Here we search 10 crystals of two elements for a band gap of 3.5 eV, allowing 0.1 eV either way. Every calculation is an mTASK run in VASP, made for one candidate before moving on. All geometries were taken from earlier relaxations with HSE06+D3. The table lists the candidates together with their mean atomic masses, which are already known.

```
candidate,structure,mean atomic mass (u)
Se2C,rutile,56.7
P2Se3,P2_1/c,59.8
Se2C,P4_2/mnm,56.7
NiO2,CdI2 type,30.2
GeCl3,R-3,44.7
CS2,rutile,25.4
SnF4,C2/c,38.9
WS2,R3m,82.7
Te2C,rutile,89.1
GeBr3,R-3,78.1
```

For crystals of two elements, earlier results indicate that the band gap is mostly smaller where the mean atomic mass is higher. We let this steer the search.

1. Starting with P2Se3, the calculation gives 3.0 eV.
2. The result is below the target. The next candidate should have a lower mean atomic mass, and Se2C (rutile), at 56.7 u, gives 3.5 eV.

So this is the crystal we were seeking, and no further candidates need be examined.